We want the share of In replaced by Al that brings the density of YSc2In2N5 (C2/m) to 6.43 g/cm³, give or take 0.09 g/cm³. Calculations with PBEsol, run in VASP, are used to find it. For reference, the available settings are 0, 25, 50, 75 and 100 %, and no others.

First run at 100 %: 4.68 g/cm³. As the opening run used the end-most setting and the result was too low, the search can only go one way from here. 75 % gave 5.17 g/cm³.

A straight line through the last two runs reaches the target at about 11 %. The nearest setting available is 0 %, which gives 6.42 g/cm³. Inside the tolerance, so no further runs are needed. Three runs in all.